## Looking through crystals that contain rhodium for a given density

I looked for a crystal among 9 crystals that contain rhodium whose density is 8.193 g/cm³, allowing 0.200 g/cm³ either way, using PBEsol in the unnamed code on one candidate at a time. For each candidate the table gives the known mean atomic mass.

| candidate | mean atomic mass (u) |
|---|---|
| Al4Rh3Ru (Im-3m) | 65 |
| Cu2PtRh (P4mm) | 106 |
| TiAlCoRh (P4mm) | 59 |
| Na2LiLu3Rh3Sb3 (Imm2) | 104 |
| Co3Cu2Ag2Rh (P1) | 78 |
| Ta3Rh (Pm-3n) | 161 |
| Ti2CuRh (P4mm) | 66 |
| NiRh2 (Immm) | 88 |
| Cu2Rh (CdI2 type) | 77 |

For crystals that contain rhodium, earlier results suggest that the density is mostly higher when the mean atomic mass is higher. I pick the next candidate with this in mind. For Co3Cu2Ag2Rh, the first candidate, I get 10.143 g/cm³. The result is too high. Next is TiAlCoRh, whose mean atomic mass is lower at 59 u, and it gives 7.582 g/cm³. The last two results define a straight line that reaches the target at a mean atomic mass of about 64 u. Of the candidates not yet calculated, Al4Rh3Ru (65 u) is closest, and its result is 8.207 g/cm³. This crystal meets the target within the tolerance, and I stopped after three runs.